Target: a volume per atom of 16.282 Å³ for TaW5Mo2 (Pm), to within 0.040 Å³, by varying the biaxial strain in the (010) plane. Calculations were done with EAM in LAMMPS. Only -2, -1, 0, +1 and +2 % can be used as settings for the runs.

At 0 % the result is 16.072 Å³.
At this stage the value is too low. Given that stretching a crystal usually gives it more volume, the next setting is +2 %, at 16.442 Å³.
Drawing a straight line through the last two results suggests about +1.1 %. The nearest setting we can use is +1 %, giving 16.259 Å³.
That is within the tolerance of the target, so the search stops here.